## WMo (Pmm2) and its mean nearest-neighbour distance: a scan of thickness of a film with (010) faces

To find the thickness of a film with (010) faces giving WMo (Pmm2) a mean nearest-neighbour distance of 2.7091 Å (tolerance 0.0008 Å), a series of EAM calculations was carried out in LAMMPS. Runs can be carried out at 6.7, 11.1, 15.6 and 20 Å, and nowhere in between.

The initial calculation, at 11.1 Å, returns 2.7142 Å. This lies above the target. To establish the direction, a second run is carried out at 15.6 Å, which gives 2.7214 Å.

This moved away from the target. A run on the other side, at 6.7 Å, gives 2.7094 Å. The result is within the tolerance, and no further runs are needed.

All runs described above are listed below in the order in which they were carried out.

```
thickness (Å)  mean nearest-neighbour distance (Å)
11.1                                        2.7142
15.6                                        2.7214
6.7                                         2.7094
```